This search covers 8 crystals of space group Cmmm. It seeks a density of 8.8 g/cm³ (tolerance 0.3 g/cm³) and calculates it with PBE in the unnamed plane-wave code for one candidate at a time. Each candidate's mean atomic mass is known beforehand, as listed below.

| candidate | mean atomic mass (u) |
|---|---|
| GaOs4 | 166 |
| Zr3C2 | 60 |
| Hf2Si3 | 88 |
| PbC | 110 |
| K | 39 |
| NaTaO | 73 |
| HfF5 | 46 |
| Sr5AlO2 | 62 |

Earlier results for crystals of space group Cmmm show that those with a higher mean atomic mass mostly have a higher density. This guides the choice here.

Sr5AlO2 is run first and yields 3.8 g/cm³.

Below the target. A higher mean atomic mass is tried with PbC (110 u), which gives 10.4 g/cm³.

Joining the last two results by a straight line points to a mean atomic mass of about 98 u. Among the rest, Hf2Si3, at 88 u, is closest. Its result is 5.1 g/cm³.

No match found. The expected mean atomic mass runs from 88 u to 110 u, based on the results so far and the search rule. No untried candidate lies in this interval. The nearest result was that of PbC, at 10.4 g/cm³.